### Worked example: which of the crystals that contain hafnium has the wanted bulk modulus

Our target is a bulk modulus of 250.18 GPa, with a tolerance of 5.00 GPa. The candidates are 9 crystals that contain hafnium. We compute their bulk moduli one by one with PET-MAD-S 1.6 in UPET. We already know the mean nearest-neighbour distance for every candidate from earlier calculations. They are collected in the following table.

```
candidate             mean nearest-neighbour distance (Å)
HfVRe (Imma)                                         2.74
Hf3Mo3CN5 (P2/m)                                     2.16
HfNb3Si8 (C222)                                      2.57
Hf3SnTeSe2S5 (Cm)                                    2.60
HfSi2GeO8 (C2/m)                                     1.82
Hf3TiAl2C2 (P-3m1)                                   2.39
HfNb2C (P6_3/mmc)                                    2.43
HfTi2TaSi4Ge4 (C222)                                 2.59
Zr2Hf3N5 (C2/m)                                      2.25
```

We can use a trend found in earlier results for crystals that contain hafnium. In these crystals, the bulk modulus is mostly lower where the mean nearest-neighbour distance is larger. That guides our choice.

We start with Hf3SnTeSe2S5. The calculation gives 43.01 GPa.

Too low. Next comes HfSi2GeO8, with a smaller mean nearest-neighbour distance of 1.82 Å. It yields 264.27 GPa.

This is too high. So we choose a crystal with a larger mean nearest-neighbour distance: Hf3Mo3CN5, with 2.16 Å. It gives 251.27 GPa.

This lies within the tolerance. The search therefore stops at this crystal.